Which of 11 crystals of three elements has a Young's modulus of 38.2 GPa, within 9.0 GPa? We calculated the Young's modulus with MACE-MPA-0+D3(BJ) in MACE 0.3.16, one candidate at a time. The mean nearest-neighbour distance of each candidate, known from earlier calculations, is listed in the following table.

| candidate | structure | mean nearest-neighbour distance (Å) |
|---|---|---|
| In4AsP3 | Amm2 | 2.57 |
| MgZnCl4 | C2/m | 2.48 |
| TeSeO6 | P2_1/c | 1.85 |
| GaCuS2 | R-3m | 2.19 |
| Al2Ge4O11 | P-1 | 1.75 |
| GaAlN2 | Pmn2_1 | 1.91 |
| AlBN2 | P3m1 | 1.63 |
| Al2GaP3 | Imm2 | 2.36 |
| Ga5AsP4 | Cm | 2.37 |
| In8Se7S | P3m1 | 2.64 |
| In2AsP | R3m | 2.58 |

Earlier results for crystals of three elements show that those with a larger mean nearest-neighbour distance mostly have a lower Young's modulus. This trend was used to guide the choice among the candidates.

The calculation for In2AsP, taken first, gives 63.4 GPa. With the value above the target, the search moved to In8Se7S, a crystal with a larger mean nearest-neighbour distance (2.64 Å), which gives 38.4 GPa. With the tolerance met, this crystal is identified as the one sought.